Here we search for a bulk modulus of 82.3 GPa, within 5.0 GPa, among 13 crystals that contain gold. Candidates are calculated one at a time with PET-OMAD-S in UPET 0.3.1. The table below lists the volume per atom for each candidate, taken from earlier calculations.

| candidate | structure | volume per atom (Å³) |
|---|---|---|
| CaAuBi | half-Heusler | 26.675 |
| InAg2Au | P3m1 | 18.145 |
| CsAu3Se2 | P-3m1 | 29.829 |
| ZrAlAu | half-Heusler | 20.385 |
| CuAuSnBi | P3m1 | 21.657 |
| Lu4Ag2AuPt | R-3m | 20.875 |
| Cu6AuPt | Fm-3m | 12.524 |
| HfAu | P4/nmm | 18.826 |
| MgAuSn | half-Heusler | 21.967 |
| TiInAu2 | Heusler | 17.623 |
| Y5AuTe4 | I4/m | 27.484 |
| InAg4Au2Sn | P3m1 | 18.476 |
| LiAuTe | Fddd | 25.441 |

For crystals that contain gold, a larger volume per atom mostly goes with a lower bulk modulus, according to earlier results. This helps us decide which candidate to try.

We start with HfAu. Its bulk modulus is 143.5 GPa.

The result is above the target. We therefore pick a crystal with a larger volume per atom, LiAuTe (25.441 Å³), and get 26.0 GPa.

Fitting a straight line through the last two results, the target lies near a volume per atom of 22.271 Å³. So we try MgAuSn, with a volume per atom of 21.967 Å³, and obtain 72.0 GPa.

A linear estimate gives a volume per atom of about 21.189 Å³ for the target. The nearest remaining candidate is Lu4Ag2AuPt (20.875 Å³), which gives 96.9 GPa.

A straight line through the last two results puts the target at a volume per atom of about 21.515 Å³. Of the remaining candidates, CuAuSnBi (21.657 Å³) comes nearest, and it gives 79.6 GPa.

We are within the tolerance now, so the search stops here with this crystal after five runs.